**GeSb2S4 (I-4m2): finding the pressure that gives the wanted mean nearest-neighbour distance**

The question here is which pressure gives GeSb2S4 (I-4m2) a mean nearest-neighbour distance of 2.694 Å, within 0.001 Å. I calculated it with PBE in Quantum ESPRESSO. The only settings available for runs are 0, 0.5, 1, 1.5 and 2 GPa.

First run: 0 GPa, result 2.719 Å. The result so far is too high. Since pressure usually brings the atoms closer together, I moved to 0.5 GPa, which gives 2.712 Å. By a straight line through the two latest results the target lies at about 1.79 GPa. At 2 GPa, the closest available, I get 2.693 Å. That is within the tolerance, so the search ends here.